Problem: which of the 11 crystals of four elements has a net spin moment per atom of 1.276 μB, to within 0.040 μB? The net spin moment per atom is calculated with BLYP in VASP, one candidate at a time. The crystal structures had previously been relaxed with PBEsol. The following table lists the density of states near the Fermi level for each candidate, taken from earlier calculations.

| candidate | structure | DOS within 0.2 eV of the Fermi level (states/eV per atom) |
|---|---|---|
| MnFeCoPt | Pmmm | 1.51 |
| Sr2CrGeO6 | P-3m1 | 0.47 |
| ZnCoPb2S4 | P4/mmm | 0.56 |
| Sr2ReGeO6 | P-3m1 | 0.24 |
| MnFeNi5Ru | Pmm2 | 1.08 |
| KYCrO3 | Imm2 | 0.41 |
| KYCoO3 | Imm2 | 0.45 |
| FeCoCuPd | Pmmm | 0.83 |
| MnFeCoPd | Pmmm | 1.61 |
| MnFeNi5Pt | Pmm2 | 0.80 |
| MnFeNi5Ir | Pmm2 | 1.09 |

We are guided by earlier results for crystals of four elements: where the density of states near the Fermi level is higher, the net spin moment per atom is mostly larger as well. Starting with MnFeNi5Ru, the calculated net spin moment per atom is 0.897 μB. The result is too low, so a crystal with a higher density of states near the Fermi level comes next: MnFeCoPt, with a density of states near the Fermi level of 1.51 states/eV per atom. It gives 1.061 μB. The value is too low. Moving to a higher density of states near the Fermi level, MnFeCoPd (1.61 states/eV per atom) gives 1.387 μB. After three runs, the search ends without a match. The results and the guiding rule place the wanted density of states near the Fermi level between 1.51 states/eV per atom and 1.61 states/eV per atom, but no remaining candidate lies within these bounds. Closest was MnFeCoPd, with 1.387 μB.